Target: a lattice parameter a of 18.68 Å within 0.06 Å for GaSb3Te2Se4 (Cm). Variable: share of Se replaced by S. Calculations: rev-vdW-DF2, VASP. The admissible settings are 0, 25, 50, 75 and 100 %, and no others.

First result, at 0 %, is 19.25 Å. Since the first run already sat at an end of the range and came out too high, every remaining candidate lies on one side of it. Next: 25 %. Result: 18.94 Å.

The last two runs, joined by a straight line, put the target near 46 %. Run at 50 %, the closest available: 18.79 Å. By a straight line through the last two points, the target lies at about 68 %. Next run at 75 %, the nearest possible setting, gives 18.65 Å. This is within the tolerance, and the search ends.

Table of runs, in the order performed:

```
share replaced (%)  a (Å)
0                   19.25
25                  18.94
50                  18.79
75                  18.65
```